We look for a maximum zone-centre phonon frequency without LO shift of 518.08 cm⁻¹, within 20.00 cm⁻¹, among 12 crystals of three elements. One crystal is calculated at a time. The method is RPBE, and the program is SIESTA 5.4.2. Previously calculated values of the volume per atom are shown below. Each row is one candidate.

```
candidate,structure,volume per atom (Å³)
B2PN,P-4m2,8.9
Al3Sb2P,I-4m2,27.4
NbMoN2,P4/mmm,10.7
Lu2Mg9Sc,P-3m1,24.7
AlInAs2,R3m,27.6
CdGeN2,P3m1,14.8
HfMoN2,P-3m1,11.2
NbSiC2,P-4m2,12.8
NiPtRu2,P4/mmm,13.9
Al2PN,P-4m2,15.4
MgGeN2,P3m1,12.9
Al3SbAs2,P3m1,26.5
```

Earlier results for crystals of three elements show a trend. Those with a larger volume per atom mostly have a lower maximum zone-centre phonon frequency without LO shift. This trend guides the choice of candidates. The first crystal tried is Al3Sb2P, with a maximum zone-centre phonon frequency without LO shift of 375.36 cm⁻¹. The last result is too low. A smaller volume per atom should help, so Lu2Mg9Sc (24.7 Å³) is calculated. It gives 243.10 cm⁻¹. This goes against the rule of thumb. Lu2Mg9Sc moved the result away from the target. Factors other than the volume per atom play a part. With the result too low, Al2PN is taken next, as its volume per atom of 15.4 Å³ is smaller. It gives 505.10 cm⁻¹. This crystal meets the target. No further candidates were checked.